We look for the biaxial strain in the (001) plane at which SiSn2Pb (Pmm2) has a strain normal to the plane of -2.0 % (to within 0.2 %), using MACE-MPA-0 in MACE 0.3.16. Runs can be performed at -1.5, -0.75, +0.75 and +1.5 %, but not at any intermediate setting.

A first run at -0.75 % gives 1.0 %. Because a crystal that is stretched in a plane usually gets thinner across it, a value that is too high points toward +1.5 %. That run gives -2.0 %. The result falls within the tolerance, and no further runs are needed.